The question taken up next concerns FeCo2Ni4Au (Pmm2): which biaxial strain in the (100) plane gives it a maximum atomic spin moment of 2.653 μB, to within 0.004 μB? It is settled by calculations with PBEsol in Quantum ESPRESSO 7.5. Calculations are available at -2, -1, 0, +1 and +2 % and at no other settings.

The search opens with a run at 0 %, which gives 2.705 μB. The value exceeds the target, but one run alone does not reveal which way the setting should change. A second run at -2 % gives 2.654 μB. That is close enough to the target of 2.653 μB, so no further run is needed.